**Required biaxial strain in the (0001) plane for a given volume per atom of Ti2Nb3VN6 (P3m1)**

Goal: find the biaxial strain in the (0001) plane that brings the volume per atom of Ti2Nb3VN6 (P3m1) to 10.003 Å³ within 0.020 Å³, using PBEsol calculations in VASP. My runs are limited to 0, +1, +2 and +3 %.

The first run, at +1 %, gives 9.858 Å³. Status: the value is too low. From physics, stretching a crystal usually gives it more volume. I therefore ran +2 % next, which returned 9.947 Å³. A straight line through the last two runs reaches the target at about +2.6 %. The nearest available setting is +3 %, which gives 10.039 Å³. I have to report that none of the settings fits. +2 % and +3 % are neighbours and bracket 10.003 Å³, but both are outside tolerance. Of the two, +3 % is closer at 10.039 Å³. A linear estimate between them gives about +2.6 %.